### Finding a crystal of the right minimum direct gap among crystals of three elements

Using B3LYP in PySCF 2.15.1, we calculate the minimum direct gap of 8 crystals of three elements one at a time until one reaches 6.8 eV, within 0.2 eV. The geometries were taken from an earlier relaxation with r2SCAN, a method different from the one used here. For each candidate, the mean atomic mass is known in advance, as the following table shows.

```
candidate,mean atomic mass (u)
YTlS2 (P6_3/mmc),89.35
AlCuF4 (P-43m),27.75
BaSiF6 (R-3m),34.93
Si4Ge3Sn (Pmm2),56.12
Cd3TeSe2 (P3m1),103.80
BaTiF6 (R-3m),37.40
KSnI3 (cubic perovskite),107.70
B2PN (P-4m2),16.65
```

To decide which candidate to try, we rely on earlier results for crystals of three elements, in which those with a higher mean atomic mass mostly have a smaller minimum direct gap. Beginning with BaSiF6, we find a minimum direct gap of 10.3 eV. That is too high, so the next candidate should have a higher mean atomic mass: YTlS2, with 89.35 u, which gives 3.6 eV. On a straight line through the last two points, the target corresponds to a mean atomic mass of about 63.36 u. We therefore take Si4Ge3Sn, whose mean atomic mass of 56.12 u is the closest left, and obtain 1.8 eV. The result for Si4Ge3Sn does not follow the expected trend and lies further from the target. So the mean atomic mass is not all that counts, and the search goes on. Since the result is below the target, we turn to a crystal with a lower mean atomic mass, namely BaTiF6 (37.40 u). It gives 6.8 eV. This crystal satisfies the target of 6.8 eV, which ends the search.